### Which of the crystals of space group R-3m that contain oxygen meets a set Young's modulus

Which of 10 crystals of space group R-3m that contain oxygen has a Young's modulus of 106 GPa, within 7 GPa? To answer this, r2SCAN calculations in the unnamed plane-wave code were run for one candidate at a time. Values of formation energy for all candidates were available from earlier calculations and are tabulated below.

```
candidate,formation energy (eV/atom)
AlGaCu2O4,-1.890
ScAgO2,-2.508
Cu3AgO2,-0.438
ZnCdO2,-1.350
InCuO2,-1.328
RbKSn2O3,-1.577
La4ZrHf3O14,-3.838
AlGaAu2O4,-1.701
AlGaAg2O4,-1.796
BaHgO2,-1.778
```

For crystals of space group R-3m that contain oxygen, earlier results indicated that the Young's modulus was mostly lower when the formation energy was higher. Candidates were picked on that basis. Candidate 1, ZnCdO2, gave a Young's modulus of 147 GPa. Too high. A higher formation energy was sought, and Cu3AgO2, at −0.438 eV/atom, gave 27 GPa. Linear estimate of the formation energy at the target: about −1.038 eV/atom. Nearest remaining candidate: InCuO2 (−1.328 eV/atom). Result: 109 GPa. With this result inside the tolerance, the crystal was identified and no further candidates were examined. The search used three runs.